We set out to find which biaxial strain in the plane normal to [111] gives TiPt3 (Cu3Au type) an energy above the undeformed crystal of 27 meV/atom, within 1 meV/atom, by calculating with PBEsol in the unnamed code. The choice is limited, as the calculations can be carried out only at +0.5, +1, +1.5, +2 and +2.5 %.

At +1 %, the starting point, the result is 5 meV/atom.

Because the energy rises as the crystal is deformed further, a value that is too low points towards +2 %. Running that setting yields 18 meV/atom.

The last step went the right way but not far enough, so the next run is at +2.5 %, further on. It gives 27 meV/atom.

This falls within the tolerance of the target, and the search ends after three runs.